It was to be determined which of 11 crystals of space group Cmm2 has a band gap of 0.659 eV within 0.040 eV. Candidates were calculated one after the other using GPAW at the PBE+D3(BJ) level. For each candidate, the mean nearest-neighbour distance was determined in earlier calculations. These values are listed in the following table.

| candidate | mean nearest-neighbour distance (Å) |
|---|---|
| Ti3SnN4Cl4 | 2.151 |
| Cu2WSe2S2 | 2.296 |
| B2SbN | 1.630 |
| HfTi3N4Cl4 | 2.160 |
| ZrTi3N4Cl4 | 2.164 |
| CdSn2O3 | 2.195 |
| B2AsN | 1.585 |
| B2PN | 1.559 |
| CuSn2O3 | 2.048 |
| ZnSn2O3 | 2.085 |
| MgSn2O3 | 2.073 |

For crystals of space group Cmm2, it was found earlier that the band gap is mostly larger where the mean nearest-neighbour distance is larger. This trend is used in selecting candidates.

1. A first calculation for HfTi3N4Cl4 gave 0.823 eV.
2. A result above the target was obtained, so CuSn2O3 was selected, having a smaller mean nearest-neighbour distance of 2.048 Å. The calculation gave 0.000 eV.
3. Drawing a straight line through the previous two results pointed to a mean nearest-neighbour distance of about 2.138 Å. Among those left, Ti3SnN4Cl4 (2.151 Å) was closest. Its result was 1.269 eV.
4. A linear estimate from the last two results indicated a mean nearest-neighbour distance of about 2.101 Å. The nearest remaining candidate, ZnSn2O3 (2.085 Å), yielded 0.679 eV.

This crystal meets the tolerance and is recorded as the result of the search, which required four runs.